## Which biaxial strain in the (10-10) plane puts the volume per atom of ZnO (wurtzite) where I want it

I am searching for the biaxial strain in the (10-10) plane that brings the volume per atom of ZnO (wurtzite) to 11.890 Å³, within 0.020 Å³. Each run is an r2SCAN calculation in VASP. The settings open to me are -2.4, -1.2, 0, +1.2 and +2.4 %, and nothing else.

At +1.2 % the result is 12.007 Å³. So far the result is too high. I know that stretching a crystal usually gives it more volume, so the next setting to try was −1.2 %. It gave 11.765 Å³.

The linear estimate from the last two runs is about 0.0 %. I used 0 %, the closest setting, and got 11.878 Å³. That matches 11.890 Å³ within tolerance. Done.